We want the biaxial strain in the (010) plane at which MgCd4Te5 (Imm2) has a band gap of 0.49 eV, to within 0.02 eV. To find it we run LDA in CP2K at several settings. Before these calculations, all structures had been relaxed with PBE. Calculations can be done at 0, +1.2, +2.4 and +3.6 %, and at no other setting.

Starting point: 0 %, which gives 0.70 eV. With the first run at an end of the range and its value too high, there is just one side left to search. Next in line is +2.4 %, giving 0.48 eV. That meets the target of 0.49 eV within the tolerance, so no further runs are needed.